### Finding the pressure for a target density in Al3Tl3SbAs2P3 (P31m)

The question is at which pressure the density of Al3Tl3SbAs2P3 (P31m) reaches 6.20 g/cm³, within 0.03 g/cm³. Calculations with PET-MAD-S 1.6 in UPET answer it. The available settings are limited to 0, 2, 4 and 8 GPa.

The first run is at 0 GPa. It gives 5.59 g/cm³. At this point the value is too low. The relevant fact is that pressure raises the density. This points to 2 GPa as the next setting. The run gives 5.77 g/cm³. Drawing a straight line through the last two results gives about 6.8 GPa for the target. The nearest setting available is 8 GPa. It yields 6.21 g/cm³. This is within the tolerance of the target. The search stops here.

The table below lists all runs described above, in the order in which they were made.

```
pressure (GPa)  density (g/cm³)
0                          5.59
2                          5.77
8                          6.21
```